**Progress report: searching crystals that contain zirconium for a chosen formation energy**

The question is which of 11 crystals that contain zirconium has a formation energy of −1.4450 eV/atom, within 0.0900 eV/atom. We calculate the formation energy with PBE in VASP 6.6.1, one candidate at a time. Earlier calculations already give the mean nearest-neighbour distance for every candidate. These values are collected here.

```
candidate           mean nearest-neighbour distance (Å)
SrCaZrFeO6 (F-43m)                                 2.08
MgZrAl2O6 (R32)                                    1.92
Mg2ZrSnO6 (P4/mmm)                                 2.19
Zr2HfTiN4 (C2)                                     2.23
SrCaZr2O6 (Pmm2)                                   2.14
ZrPtAs2Cl2 (P2/m)                                  2.51
LiZrTiBiO6 (Cm)                                    1.95
Zr4ZnGeC2 (P-6m2)                                  2.47
Zr3Si3N8 (R3)                                      1.81
Zr2Hf3N5 (C2/m)                                    2.26
Zr2CN (P4/mmm)                                     2.32
```

For crystals that contain zirconium, previous results suggest that the mean nearest-neighbour distance and the formation energy tend to rise together: a larger mean nearest-neighbour distance mostly means a higher formation energy. The search makes use of this.

A first run for LiZrTiBiO6 yields −2.4941 eV/atom. The result is below the target, which points to a crystal with a larger mean nearest-neighbour distance. Next is Mg2ZrSnO6 (2.19 Å), giving −2.0074 eV/atom. Drawing a straight line through the last two results, we expect the target at a mean nearest-neighbour distance of roughly 2.47 Å. Zr4ZnGeC2, with 2.47 Å, is the nearest remaining candidate and gives −0.7163 eV/atom. From a linear estimate through the last two points, the target corresponds to a mean nearest-neighbour distance near 2.31 Å. The closest candidate left is Zr2CN, at 2.32 Å, which yields −1.3908 eV/atom. This is within the tolerance, so this crystal is the one sought.